Our task is to find the pressure at which ZrMn4Al8 (I4/mmm) has a volume per atom of 13.199 Å³, within 0.030 Å³. Calculations with PBEsol, run in VASP, will answer it. We can carry out runs at 0, 2, 4, 6 and 8 GPa and at no other settings.

At 2 GPa, the starting point, the result is 13.680 Å³. So far the value is too high. Physics gives a clear hint here: pressure lowers the volume per atom. Following that hint, we move to 6 GPa and obtain 13.360 Å³.

A linear estimate from the last two runs puts the target near 8.0 GPa. The nearest setting we can use is 8 GPa, and it gives 13.214 Å³. This result lies within the tolerance, which completes the search.